### Search over biaxial strain in the (001) plane for a target band gap in YSc2InN4 (P2/m)

Using CP2K with PBEsol, we locate the biaxial strain in the (001) plane at which YSc2InN4 (P2/m) reaches a band gap of 0.654 eV to within 0.004 eV. The available settings are limited to 0, +1.2, +2.4 and +3.6 %.

At 0 %, the first calculation yields 0.694 eV. Because the first run already sits at the end of the available range and its result is too high, the search continues on the one remaining side with +1.2 %, which yields 0.691 eV.

The value moves toward the target but does not reach it. We go further, to +2.4 %, and obtain 0.653 eV. The result meets the target of 0.654 eV within the tolerance, so the search stops after three runs. Interpolating between the runs, we estimate that exactly 0.654 eV is reached at about +2.37 %.